This search varies the pressure for Al3In3Sb4P2 (P3m1). The target volume per atom is 28.114 Å³, within 0.050 Å³. Each run is a calculation with r2SCAN in VASP. The available settings are 0, 0.5, 1 and 2 GPa. No other setting can be run.

At 0 GPa, the first run gives 29.069 Å³. The value is too high. We know that pressure lowers the volume per atom. So we move to 0.5 GPa. The result is 28.811 Å³. From the last two runs, a straight line puts the target at about 1.85 GPa. At 2 GPa, the closest setting, the run gives 28.113 Å³. The result is close enough to the target. No further run is needed.